Mean nearest-neighbour distance of AlGa2N3 (P3m1) as a function of strain along [11-20] under uniaxial stress

Calculations with PET-MAD-S 1.6+D3(BJ) in UPET were used to find the strain along [11-20] under uniaxial stress giving AlGa2N3 (P3m1) a mean nearest-neighbour distance of 1.907 Å, within 0.001 Å. The set of settings was fixed in advance at -2.4, -1.2, 0, +1.2 and +2.4 %, so runs could be made at these values only.

The run at +1.2 % came first and gave 1.913 Å. The next setting, 0 %, was chosen on the side indicated by the fact that stretching a crystal usually moves its atoms apart, as the value so far was too high. It gave 1.912 Å.

The direction was right but the step too short. The next run, at −1.2 %, gave 1.907 Å. The result fell within the tolerance, and no further runs were needed.